This section seeks the pressure that brings the lattice parameter a of AuC6 (P6/mmm) to 4.2577 Å within 0.0004 Å, using a series of PET-OMAD-S calculations in UPET. The set of settings at which calculations were possible is limited to 0, 3, 6, 9 and 12 GPa.

A first run is made at 12 GPa, giving 4.2413 Å.

The search has so far produced a value that is too low. As pressure usually shortens the lattice parameters, the next run is made at 6 GPa, which returns 4.2568 Å.

The direction was correct but the step too small. A further run at 0 GPa yields 4.2621 Å.

The target falls between the values found at 0 GPa and 6 GPa. An intermediate setting, 3 GPa, is chosen next and gives 4.2588 Å.

No setting satisfies the requirement. The target, 4.2577 Å, falls between the results obtained with the neighbouring settings 3 GPa and 6 GPa, and neither is within the tolerance. Setting 6 GPa comes nearest, with 4.2568 Å. Interpolating linearly between the two gives approximately 4.7 GPa.